### Selection from crystals that contain palladium by maximum zone-centre phonon frequency without LO shift

We search 9 crystals that contain palladium for one with a maximum zone-centre phonon frequency without LO shift of 442 cm⁻¹ to within 6 cm⁻¹, computing each candidate in turn with r2SCAN+rVV10 in VASP.

Below, each candidate is given with its volume per atom from prior calculations.

| candidate | volume per atom (Å³) |
|---|---|
| ScPdSb (half-Heusler) | 21.135 |
| PdTe2 (CdI2 type) | 24.577 |
| PdBi2 (I4/mmm) | 24.713 |
| MgPd (CsCl type) | 15.542 |
| InCuAgPd (F-43m) | 15.867 |
| FePd (CsCl type) | 13.912 |
| PdCl2 (C2/m) | 22.807 |
| PdP2 (I4/mmm) | 15.168 |
| Li2AlPd (F-43m) | 13.862 |

Among crystals that contain palladium, previous calculations indicate that those with a larger volume per atom tend to have a lower maximum zone-centre phonon frequency without LO shift. The search uses this trend.

1. We start with MgPd, which gives 249 cm⁻¹.
2. Too low: the next candidate needs a smaller volume per atom. Li2AlPd, at 13.862 Å³, yields 444 cm⁻¹.

After two runs, this crystal is identified as the one sought.